Goal: a density of 7.640 g/cm³ for ZrCr4Mo3N8 (Cm), within 0.008 g/cm³, by adjusting the strain along [010] under uniaxial stress. All runs use PET-OMat-S in UPET. In this workflow I am limited to the settings -3.6, -2.4, -1.2 and 0 %.

Starting at -1.2 %, I get 7.694 g/cm³.

At this point the result was too high. It is known that stretching a crystal usually lowers its density, so the next run used 0 % and gave 7.641 g/cm³.

The search is complete after two runs, as the result falls within the tolerance.